## The distance to the site's neighbours of Co4Pd3 (C2/m) as a function of share of Pd replaced by Cu: work so far

At which share of Pd replaced by Cu does Co4Pd3 (C2/m) reach a distance to the site's neighbours of 2.6148 Å, within 0.0020 Å? We settle this with PBEsol calculations done in the unnamed plane-wave code. The setup allows runs at 0, 6.67, 11.11 and 16.67 % only, and nothing in between.

A first run at 6.67 % yields 2.6229 Å. That is too high, and one run does not tell us which way to go, so we made a second run at 11.11 %. It gives 2.6187 Å.

A straight line through the last two runs reaches the target at about 15.2 %. The nearest setting available is 16.67 %, and it gives 2.6144 Å. This result is inside the tolerance, so the search is complete.

The runs described so far are summarised below, in the order in which we made them.

| share replaced (%) | mean distance to neighbours (Å) |
|---|---|
| 6.67 | 2.6229 |
| 11.11 | 2.6187 |
| 16.67 | 2.6144 |